Calculations with r2SCAN in GPAW 26.7.0 determine at which biaxial strain in its plane the electron affinity of GeS (single layer) reaches 3.24 eV within 0.01 eV. Computations were restricted to -2.4, -1.2, 0, +1.2 and +2.4 %.

Starting at 0 %, the result is 3.33 eV. This exceeds the target, and a single point does not show which way to move. A run at +1.2 % gives 3.28 eV.

From a straight line through the last two results, the target lies at about +2.2 %. We run at +2.4 %, the nearest setting available, and obtain 3.24 eV. This lies within tolerance, so the search stops after three runs.